Which of 8 crystals of two elements has a Fermi velocity of 9.105 ×10⁵ m/s, within 0.200 ×10⁵ m/s? We calculate the Fermi velocity with LDA (VWN)+SOC in FLEUR MaX-R8.1, one candidate at a time. We take the crystal structures from relaxations carried out beforehand with r2SCAN. Each candidate comes with a known mean atomic mass, listed here.

```
candidate          mean atomic mass (u)
BaSi2 (CdI2 type)                 64.50
Al2Cu (Immm)                      39.17
NbC (rock salt)                   52.46
ZrC (rock salt)                   51.62
TaC (rock salt)                   96.48
TiC (rock salt)                   29.94
TiAl2 (Immm)                      33.94
Al2Pt (I4/mmm)                    83.01
```

Among crystals of two elements, a higher mean atomic mass mostly goes with a higher Fermi velocity, as earlier results show. The search uses this relation to choose its candidates. We begin with NbC, which gives 7.984 ×10⁵ m/s. Since the result falls short of the target, the next candidate has a higher mean atomic mass. We take BaSi2 (64.50 u) and find 5.464 ×10⁵ m/s. The result for BaSi2 moves away from the target, against the rule of thumb, so the mean atomic mass is not all that counts. We continue the search. We are below the target and move to TaC, whose mean atomic mass of 96.48 u is higher. This gives 9.199 ×10⁵ m/s. The result meets the target of 9.105 ×10⁵ m/s, so this crystal is the one sought.